At which shear strain between [100] and [001] does the Fermi velocity of TiRh (P4/mmm) come to 5.518 ×10⁵ m/s, within 0.005 ×10⁵ m/s? I tried to answer this with HSE06 calculations in VASP 6.6.1. The atomic positions and cells had been relaxed with r2SCAN before I ran these calculations. The settings available to me were limited to 0, +1.5, +3 and +4.5 %.

I started at +1.5 % and got 5.609 ×10⁵ m/s. The result is too high, and I do not yet know which way to turn. At 0 %, I get 5.623 ×10⁵ m/s. That made things worse, so the next run is at +4.5 %, on the opposite side. It gives 5.515 ×10⁵ m/s. This is within the tolerance, so the search is over. Between the runs, an interpolation puts the exact value of 5.518 ×10⁵ m/s at roughly +4.40 %.